Controlling the volume per atom of HfN (rock salt) by strain along [111] under uniaxial stress

For HfN (rock salt), we seek the strain along [111] under uniaxial stress at which the volume per atom comes to 11.64 Å³ within 0.01 Å³, using optB88-vdW calculations in CP2K. Calculations are available only at -0.8, 0, +0.8 and +1.6 %, so the answer must be chosen from these settings.

Starting at +0.8 % gives 11.61 Å³.

Because stretching a crystal usually gives it more volume, a value that is too low calls for a move to +1.6 %. That setting gives 11.64 Å³.

The result is within the tolerance, which ends the search after two runs.